This search seeks the pressure for which the lattice parameter a of WSnO5 (I4mm) equals 5.3269 Å within 0.0020 Å. All runs are PBE calculations in VASP. Only the settings 0, 2, 4 and 8 GPa are available for calculation.

Starting at 0 GPa, the result is 5.3404 Å. The last result was too high. The relevant physical fact is that pressure usually shortens the lattice parameters. Accordingly, 2 GPa was chosen next. This run gave 5.3283 Å. The target is met within the tolerance. The search ends with this run.